This search covers 9 films that contain arsenic. The goal is an electron affinity of 3.655 eV, within 0.030 eV. Each candidate is calculated in turn with r2SCAN in VASP. The structures used here come from an earlier relaxation with LDA.

The following values of the band gap were calculated earlier. There is one per candidate.

| candidate | crystal structure | film | band gap (eV) |
|---|---|---|---|
| GaAlAs2(010) | Cm | 6.0 Å | 1.162 |
| In3As2P(010) | Imm2 | 19.0 Å | 1.040 |
| GaAs(10-10) | – | 10 Å, As at the surface | 1.353 |
| Ga2In2As3P(11-20) | R3m | 4.1 Å | 1.910 |
| GaIn2AsP2(010) | Imm2 | 6.1 Å | 0.635 |
| Ga3SbAs2(10-10) | – | 10 Å, Sb at the surface | 0.433 |
| AlGa4As5(010) | Cm | 4.0 Å | 1.887 |
| Al2AsP(11-20) | P3m1 | 5.9 Å | 1.399 |
| Al3As2P(100) | I-4m2 | 3.9 Å | 2.302 |

For films that contain arsenic, earlier data link band gap and electron affinity in opposite directions. A larger band gap mostly comes with a smaller electron affinity. The search follows this link.

The first candidate is GaIn2AsP2(010). Its electron affinity comes out as 4.397 eV.

The value is too high. The next crystal, AlGa4As5(010), has a larger band gap of 1.887 eV. The result is 3.640 eV.

This matches the target of 3.655 eV within the tolerance. The search ends with this crystal.